For ZnGeSeC (I2_12_12_1), the mean nearest-neighbour distance depends on the pressure. The aim is a mean nearest-neighbour distance of 2.0671 Å, within 0.0050 Å. We calculate it with PBEsol in Quantum ESPRESSO 7.5. Calculations are available only at the following settings: 0, 5, 10 and 20 GPa.

The first run, at 0 GPa, gives 2.0968 Å.

So far the result is too high. It is known that pressure usually brings the atoms closer together. The search therefore moves to 5 GPa. The value there is 2.0682 Å. This is within the tolerance. No further run is needed.